Which of these 9 cadmium-doped crystals has a gap between filled and empty levels of 5.76 eV, within 0.20 eV? I calculated the gap between filled and empty levels one candidate at a time with HISS in the unnamed plane-wave code. From earlier calculations, the distance to the site's neighbours of each candidate is already known:

```
candidate    crystal structure                      defect  mean distance to neighbours (Å)
Zn2Sn2SbAs3                 C2  Cd-doped, cell of 32 atoms                            2.650
ZnGeSb2                  I-42d  Cd-doped, cell of 32 atoms                            2.751
MgHg3Te4                 I-42m  Cd-doped, cell of 32 atoms                            2.823
ZnGa2S4                  P-42m  Cd-doped, cell of 28 atoms                            2.493
MgHgS2                      Cm  Cd-doped, cell of 32 atoms                            2.527
TiZnO3                     R-3  Cd-doped, cell of 40 atoms                            2.247
Mg2GeO4                 spinel  Cd-doped, cell of 56 atoms                            2.212
Cu2HgGeS4               Pmn2_1  Cd-doped, cell of 32 atoms                            2.537
Zn3Hg2Se5                  R3m  Cd-doped, cell of 30 atoms                            2.639
```

Among cadmium-doped crystals, a larger distance to the site's neighbours has mostly gone with a smaller gap between filled and empty levels in earlier results, so the search uses that as a guide.

Candidate 1 is Cd-doped Cu2HgGeS4, with a gap between filled and empty levels of 1.95 eV. That's too low, so next is a crystal with a smaller distance to the site's neighbours: Cd-doped Mg2GeO4, at 2.212 Å. It gives 5.97 eV. A straight line through the last two results puts the target at a distance to the site's neighbours of about 2.229 Å. Among the remaining candidates, Cd-doped TiZnO3 comes nearest, at 2.247 Å. It gives 5.64 eV. That matches the target of 5.76 eV, and the search is done after three runs.